Here we search for a band gap of 1.26 eV, within 0.08 eV, among 12 crystals that contain nitrogen. Candidates are calculated one at a time with vdW-DF-cx in SIESTA 5.4.2. The structures used here come from an earlier relaxation with PBE+D3(BJ). The table below lists the mean atomic mass of each candidate, which is already known.

```
candidate   structure  mean atomic mass (u)
GaB3PN3          Pmm2                 21.89
AlB7N8          P-6m2                 13.42
Al3B3Sb2N4       Amm2                 34.41
Al3B5N8            Pm                 15.44
InB3PN3          Pmm2                 27.53
Al3B3P2N4        Amm2                 19.28
Ga2B2PN3         Pmm2                 29.26
InB3N4           Pmm2                 25.41
ScB3N4           Pmm2                 16.68
AlBN2              R3                 16.45
GaN           WC type                 41.87
Al3B3As2N4       Amm2                 26.60
```

Earlier results tell us something useful here: among crystals that contain nitrogen, the band gap is mostly smaller when the mean atomic mass is higher. The choice of candidates follows this trend.

First we calculate Ga2B2PN3 and obtain 0.00 eV.

The result is below the target. We therefore pick a crystal with a lower mean atomic mass, Al3B3P2N4 (19.28 u), and get 0.89 eV.

A linear estimate gives a mean atomic mass of about 15.13 u for the target. The nearest remaining candidate is Al3B5N8 (15.44 u), which gives 1.30 eV.

The result is within the tolerance, and this crystal is the one the search was after.